The task is to find, among 14 crystals of space group P-43m, a crystal with a transverse speed of sound of 3.2 km/s within 0.1 km/s. We use PBEsol in VASP and treat the candidates one by one.

The following table lists the mean atomic mass of each candidate, which is known beforehand.

| candidate | mean atomic mass (u) |
|---|---|
| SiGe7 | 67 |
| Hg4SeS3 | 122 |
| BeCd3Te4 | 107 |
| HfTi3Ni4Sn4 | 86 |
| Ti4PdPt3Si4 | 83 |
| NaLi7Se4 | 32 |
| Si4Ge3C | 43 |
| K7NaSe4 | 51 |
| Cd4TeSe3 | 102 |
| Si3Bi4 | 131 |
| Na3CaYSe4 | 57 |
| Mg3HgTe4 | 98 |
| Al4AsP3 | 34 |
| B4PN3 | 15 |

The choice of the next candidate follows a trend seen in earlier results for crystals of space group P-43m: a higher mean atomic mass mostly comes with a lower transverse speed of sound.

The search starts with Si3Bi4. Its transverse speed of sound is 1.6 km/s. Since the result falls short of the target, the next candidate has a lower mean atomic mass. We take Cd4TeSe3 (102 u) and find 1.6 km/s. This result is too low, so we turn to a crystal with a lower mean atomic mass: SiGe7, whose mean atomic mass is 67 u. It gives 3.2 km/s. With this crystal the search reaches its goal. It takes three runs in all.